Selecting from crystals of space group Pm-3n by longitudinal speed of sound

Which of 10 crystals of space group Pm-3n has a longitudinal speed of sound of 6.8 km/s, within 0.1 km/s? We calculate the longitudinal speed of sound for one candidate at a time, with PBEsol in the unnamed plane-wave code. We already know the volume per atom of every candidate from earlier calculations. Here they are.

```
candidate  volume per atom (Å³)
Ta3Ir                      16.7
Mn3As                      11.2
Mn3Ge                      11.1
Fe3Si                      11.0
GaRe3                      14.5
Ta3Pt                      16.9
NiMo3                      14.1
Mo3Si                      14.3
TiMo3                      15.5
Ti3Cu                      14.9
```

We draw on earlier results for crystals of space group Pm-3n. In these, a larger volume per atom mostly means a lower longitudinal speed of sound. That steers the choice. First we calculate NiMo3. We get 6.5 km/s. The value falls short. We choose Mn3As, whose volume per atom of 11.2 Å³ is smaller. The calculation yields 5.6 km/s. The rule of thumb fails for Mn3As. Its value moves the wrong way. The volume per atom explains only part of the trend. The search continues. We need a higher value, so we move to a smaller volume per atom. Fe3Si has 11.0 Å³ and gives 6.8 km/s. This is within the tolerance of the target, and the search stops after three runs.